# Matching a wanted volume per atom among crystals that contain carbon

We look for a crystal among 11 crystals that contain carbon with a volume per atom of 20.707 Å³, to within 0.300 Å³. Each run covers one candidate, with rev-vdW-DF2 in VASP. For guidance, the table gives the mean atomic mass of every candidate, already known.

| candidate | structure | mean atomic mass (u) |
|---|---|---|
| TiC | rock salt | 29.9 |
| HfGeSnC | R3m | 95.5 |
| Ge3C2 | R3m | 48.4 |
| ZrC | rock salt | 51.6 |
| Pb2Te5SeC | P3m1 | 127.0 |
| Si4GeSnC4 | P3m1 | 35.2 |
| Si2Ge2SnC | P3m1 | 55.4 |
| GeSn3C2 | P6_3mc | 75.5 |
| GaMo2C | P6_3/mmc | 68.4 |
| Nb4CN2 | I-4m2 | 58.8 |
| Si2GeC2 | Imm2 | 30.6 |

Earlier results for crystals that contain carbon show that those with a higher mean atomic mass mostly have a larger volume per atom. This guides the choice.

The first candidate is Si4GeSnC4, with a volume per atom of 13.412 Å³.

This is too low, so next is a crystal with a higher mean atomic mass: GeSn3C2, with 75.5 u. It gives 20.109 Å³.

Since the value is too low, we pick HfGeSnC, whose mean atomic mass is higher at 95.5 u. The result is 20.883 Å³.

This crystal is therefore the one looked for. Search complete after three runs.